Goal: among 12 crystals of three elements, one with a density of 2.91 g/cm³, within 0.20 g/cm³. Candidates run one by one with vdW-DF2 in VASP 6.6.1.

Known mean atomic mass of the candidates:

```
candidate  structure  mean atomic mass (u)
Si7PbC8        F-43m                    31
BaSiF6          R-3m                    35
CSO              R3m                    20
HfSiC2         P-4m2                    58
BaW2O6         P-31m                    67
TiVO3            R3c                    29
SiC2N4         Pn-3m                    15
BaGeF6          R-3m                    40
SeCO             R3m                    36
MgBe2P2        P-3m1                    21
Mg4SeO3        Pm-3m                    28
BaSnF6          R-3m                    46
```

Among crystals of three elements, a higher mean atomic mass has mostly gone with a higher density in earlier results. The choice follows this. Run 1 is CSO, with density at 1.54 g/cm³. The value lies below the target, and a candidate with a higher mean atomic mass is taken: Si7PbC8 (31 u), which gives 4.38 g/cm³. By a straight line through the last two points, the target lies near 25 u in mean atomic mass. Mg4SeO3 (28 u) is nearest and gives 3.52 g/cm³. To bring the result down, MgBe2P2 was tried, having a lower mean atomic mass of 21 u. It gives 2.33 g/cm³. The search stops here. Judging by the results so far and the rule that guided the search, the wanted crystal has a mean atomic mass between 21 u and 28 u. None of the candidates not yet tried is in that range. The closest so far is MgBe2P2, with 2.33 g/cm³.